At what biaxial strain in the (001) plane does the strain normal to the plane of Ga2O3 (C2/m) reach 1.5 %, within 0.1 %? Calculations with GFN1-xTB in tblite answer this. Runs are available only at -2.4, -1.2, +1.2 and +2.4 %.

The first run, at -1.2 %, gives 0.7 %. A value that is too low calls for a change of setting. It is known that a crystal that is stretched in a plane usually gets thinner across it. This points to -2.4 %. With -2.4 %, the value is 1.5 %. The search ends here, after two runs. The result is within the tolerance.